# Strain along [0001] under uniaxial stress needed for a given minimum direct gap in GaAgO2 (R-3m)

Question: at which strain along [0001] under uniaxial stress does the minimum direct gap of GaAgO2 (R-3m) reach 3.807 eV, within 0.020 eV? Calculations with DSH in VASP answer it. Relaxation of the structures was done first, with HSE06. Only the settings -0.8, 0, +0.8 and +1.6 % are available for runs.

At 0 % the first run gives 3.951 eV.

Since the value is too high and the direction is not yet known, the next run is at +0.8 %. It gives 3.814 eV. This lies within the tolerance of the target, so no further run is needed. Total: two runs.